# The minimum direct gap of YGa2InO6 (P-3m1) as a function of biaxial strain in the (0001) plane

At what biaxial strain in the (0001) plane is the minimum direct gap of YGa2InO6 (P-3m1) equal to 3.925 eV, within 0.020 eV? We settle this with HSE06@PBE calculations in GPAW. For the structures, we relied on a prior relaxation with PBEsol. Keep in mind that the runs are limited to -3, -1.5, 0, +1.5 and +3 %.

Starting at 0 %, we obtain 3.731 eV. This lies below the target. To see which way the value moves, we run at −3 % as well and get 3.924 eV. This lands close enough to 3.925 eV, and we stop.